## Tuning the density of YbMg2BiSb (P3m1) by strain along [0001] under uniaxial stress

Here we look for the strain along [0001] under uniaxial stress at which the density of YbMg2BiSb (P3m1) equals 6.509 g/cm³, within 0.004 g/cm³, based on SCAN calculations in VASP 6.6.1. Runs are available only at the following settings: -2.25, -1.5, -0.75 and 0 %.

Starting at 0 %, the calculation gives 6.451 g/cm³. At this point the value is too low. We know that stretching a crystal usually lowers its density. Following that, the next choice is −1.5 %, and the result is 6.510 g/cm³. The result lies within the tolerance, and the search is finished.